Screening crystals of space group P-6m2 for a target volume per atom

To find which of 12 crystals of space group P-6m2 has a volume per atom of 11.10 Å³ within 0.50 Å³, candidates are calculated one at a time with LDA in SIESTA.

Below, each candidate is listed with its mean atomic mass, which is known beforehand.

```
candidate  mean atomic mass (u)
TaV3C4                    47.73
Y2CuAgO4                  51.65
PtMoTe4                  133.57
ScBN2                     20.95
InNi6Sn                   73.21
WMoP2I2                   99.26
GaInS2                    62.17
VInP2Br2                  64.59
MgZnGeSb2                 81.17
NbBi2SbF2                111.77
Mg3ZnO4                   25.29
WMoSe4                    99.28
```

The choice is guided by a trend seen in earlier results for crystals of space group P-6m2: those with a higher mean atomic mass mostly show a larger volume per atom.

The first candidate is MgZnGeSb2, with a volume per atom of 25.60 Å³. The result is above the target. The next candidate, Mg3ZnO4, has a lower mean atomic mass of 25.29 u and gives 10.84 Å³. With this result the target is met, and the search among the crystals is complete.